The task is to pick from 13 crystals that contain aluminium the one whose bulk modulus comes within 6 GPa of 193 GPa. Calculations with PET-MAD-S 1.6 in UPET 0.3.1 are run for one candidate at a time.

From earlier calculations we have the formation energy for each candidate. These values are shown below.

| candidate | structure | formation energy (eV/atom) |
|---|---|---|
| Al4SbAs2P | Pmm2 | -0.525 |
| NbAl3Cu3Mo | Pm | -0.044 |
| Al2Ga3InAs4P2 | P1 | -0.504 |
| YScAl2N4 | R-3m | -1.609 |
| Ti2Al2RhIrRu2 | I4mm | -0.978 |
| AlGaIn2N4 | P3m1 | -0.539 |
| AlGaSbAs | R3m | -0.376 |
| Al5InAs3P3 | Cm | -0.607 |
| Li6Mg5Al | P3m1 | -0.057 |
| Al2GaSb2As5 | Cm | -0.157 |
| AlGa5As6 | R3 | -0.459 |
| Al4CuRh | I422 | -0.435 |
| TiTaAl4 | Amm2 | -0.387 |

For crystals that contain aluminium, earlier results indicate that formation energy and bulk modulus mostly run against each other. A higher formation energy tends to mean a smaller value of bulk modulus, and we let this steer the search. First we calculate TiTaAl4 and obtain a bulk modulus of 116 GPa. The value lies below the target, so the next candidate should have a lower formation energy. We take Ti2Al2RhIrRu2, with -0.978 eV/atom, and obtain 190 GPa. This is the crystal we were looking for, and it took two runs to find it.